**Finding the strain along [100] under uniaxial stress that gives Co3NiSi8 (Pmmm) the volume per atom I want**

Which strain along [100] under uniaxial stress brings the volume per atom of Co3NiSi8 (Pmmm) to 12.841 Å³, within 0.010 Å³, can be answered with PET-OMat-S calculations in UPET 0.3.1, and that is what was done here. Only 0, +1.5, +3 and +4.5 % are available as settings for the runs.

The first run, at +4.5 %, gives 13.121 Å³. The value so far is too high, and since stretching a crystal usually gives it more volume, the next setting to try is +3 %, which gives 13.018 Å³.

Drawing a straight line through the two most recent points puts the target near +0.4 %, so the next run is at 0 %, the closest setting available, and it yields 12.848 Å³. That meets the target within the tolerance, so we can stop here.